We looked for the biaxial strain in the (001) plane that brings the density of ZrNbO4 (P-4m2) to 6.532 g/cm³ (tolerance 0.010 g/cm³), calculating with PBEsol in VASP. Calculations can only be run at the following settings: -1.5, -0.75, 0, +0.75 and +1.5 %.

The first run, at 0 %, gives 6.431 g/cm³.

The current value is too low. As stretching a crystal usually lowers its density, -1.5 % is the sensible next step, and it gives 6.573 g/cm³.

Linearly, the target should lie near -1.07 %. The closest setting available is -0.75 %, and it gives 6.502 g/cm³.

6.532 g/cm³ falls between the results for -1.5 % and -0.75 %, two adjacent settings, but neither result is within the tolerance, so no setting qualifies. The best is -0.75 %, with 6.502 g/cm³. A straight line between them meets the target at roughly -1.07 %.